Worked example: choosing among crystals of space group Pm by maximum zone-centre phonon frequency without LO shift

The task is to pick from 9 crystals of space group Pm the one whose maximum zone-centre phonon frequency without LO shift comes within 30.00 cm⁻¹ of 303.41 cm⁻¹. Calculations with MACE-MPA-0+D3(BJ) in MACE are run for one candidate at a time.

Before any calculation, the mean atomic mass of all candidates is known. It is listed below.

```
candidate	mean atomic mass (u)
HfSn3Se3S5	77.7
ZnGa6SiN8	39.0
Si2Ge3SnN8	36.1
ZrZnAl2N4	33.3
ZrHfTi2Se8	83.1
ZnIn6SiN8	55.9
In3SbAs2	102.7
HfPtSe2S2	99.3
ZnAl6SiN8	23.0
```

For crystals of space group Pm, earlier results indicate that mean atomic mass and maximum zone-centre phonon frequency without LO shift mostly run against each other. A higher mean atomic mass tends to mean a smaller value of maximum zone-centre phonon frequency without LO shift, and we let this steer the search.

First we calculate ZrZnAl2N4 and obtain a maximum zone-centre phonon frequency without LO shift of 727.43 cm⁻¹. We are above the target and therefore move to a higher mean atomic mass. For HfSn3Se3S5, at 77.7 u, we find 319.44 cm⁻¹. With this result the search ends, since the crystal matches the target of 303.41 cm⁻¹.